We determine the biaxial strain in the (001) plane for which the volume per atom of ScNbPb2O6 (Amm2) equals 14.21 Å³ within 0.04 Å³, and we do so by running MACE-MPA-0 calculations in MACE. The calculations are possible at -2, -1, 0, +1 and +2 % and at no other setting.

The search starts at -1 %, where the result is 14.37 Å³.
So far the result is too high. We know that stretching a crystal usually gives it more volume. This points to -2 %, which yields 14.20 Å³.
Since the value is within the tolerance, the search ends.
By interpolation between the runs, the value of exactly 14.21 Å³ corresponds to about -1.94 %.